Target: a mean nearest-neighbour distance of 2.382 Å for Ga2SeS (P-6m2), give or take 0.002 Å. The setting to find is the biaxial strain in the (0001) plane. Calculations are done with r2SCAN+rVV10 in VASP. The available settings are -3.6, -2.4, -1.2 and 0 %. There are no runs at any other setting.

Starting point: -2.4 %, which gives 2.370 Å.

We know that stretching a crystal usually moves its atoms apart. With the current value too low, that points to -1.2 %, and the run there gives 2.382 Å. That is close enough to 2.382 Å, within the tolerance, so the search ends after two runs.